Finding the strain along the line at right angles to a shortest lattice vector under uniaxial stress that gives In6TeSe4S (single layer) a chosen minimum direct gap

This example asks at which strain along the line at right angles to a shortest lattice vector under uniaxial stress the minimum direct gap of In6TeSe4S (single layer) equals 1.256 eV, to within 0.010 eV. We answer it by calculations in GPAW with PBE. Calculations are available only at the following settings: 0, +0.8, +1.6 and +3.2 %.

At 0 %, the first calculation gives 1.469 eV. Since the first run already sat at one end of the range of settings and its value was too high, the remaining candidates all lie on one side of it. Of these, +0.8 % comes next, and it gives 1.418 eV. If we draw a straight line through the last two results, it meets the target near +3.34 %. We run at +3.2 %, the closest setting available, and obtain 1.252 eV. That is close enough to 1.256 eV, and the search stops after three runs.